The minimum direct gap across crystals of three elements: locating a target value

For 13 crystals of three elements, the minimum direct gap is computed candidate by candidate with revTPSS in VASP 6.6.1 until one reaches 3.802 eV within 0.100 eV.

Earlier calculations give the formation energy of each candidate:

| candidate | structure | formation energy (eV/atom) |
|---|---|---|
| Na3NbS4 | I-43m | -1.12 |
| LiBiO3 | R-3c | -1.20 |
| Ga2TeS2 | I4_1md | -0.58 |
| In3AsP2 | P3m1 | -0.16 |
| Si3GeO8 | C2/m | -2.47 |
| Tl3SbBr6 | Fm-3m | -0.73 |
| Mg3SO2 | P-3m1 | -2.17 |
| MgCN2 | R-3m | -0.67 |
| Cd2TeSe | P3m1 | -0.44 |
| Si5SnN8 | R-3m | -0.73 |
| HfPtSi | half-Heusler | -0.97 |
| Ga4InAs5 | I-4 | -0.28 |
| Si3SnO8 | C2/m | -2.42 |

The selection is guided by earlier results for crystals of three elements: in these, the minimum direct gap mostly falls as the formation energy rises.

The search starts with Tl3SbBr6: 1.012 eV. The value falls short of the target. Si3SnO8, whose formation energy is lower at -2.42 eV/atom, is calculated next. It gives 3.429 eV. The result is too low. Next is a crystal with a lower formation energy: Si3GeO8, with -2.47 eV/atom. It gives 3.813 eV. The crystal therefore matches the target of 3.802 eV within tolerance, after three runs.